Searching among crystals of two elements for a chosen density

Calculations with LAK in VASP 6.6.1 are used to identify which of 12 crystals of two elements reaches a density of 10.488 g/cm³, within 0.300 g/cm³. The candidates are treated one at a time.

The candidates are listed below together with their mean atomic mass, which is known beforehand.

| candidate | mean atomic mass (u) |
|---|---|
| CaSi2 (fluorite) | 32.08 |
| Fe2Ni (antifluorite) | 56.79 |
| ZrC (rock salt) | 51.62 |
| Si2Ge (P3m1) | 42.93 |
| Al3Pb (Cu3Au type) | 72.04 |
| PdSb (NiAs type) | 114.09 |
| Li2O (antifluorite) | 9.96 |
| CsI (CsCl type) | 129.91 |
| VRu (CsCl type) | 76.01 |
| Zr2Ni (I4/mcm) | 80.38 |
| NbBi (I4_1md) | 150.94 |
| Nb2O5 (Pmmn) | 37.97 |

Earlier results for crystals of two elements show that those with a higher mean atomic mass mostly also have a higher density, and this guides the choice among the candidates.

The search starts with Si2Ge, which gives 3.327 g/cm³. Too low, then. Moving to a higher mean atomic mass leads to CsI (129.91 u), for which the calculation returns 4.369 g/cm³. With the value below the target, NbBi is chosen for its higher mean atomic mass of 150.94 u. Its result is 10.279 g/cm³. The result identifies this crystal as the one sought, which concludes the search.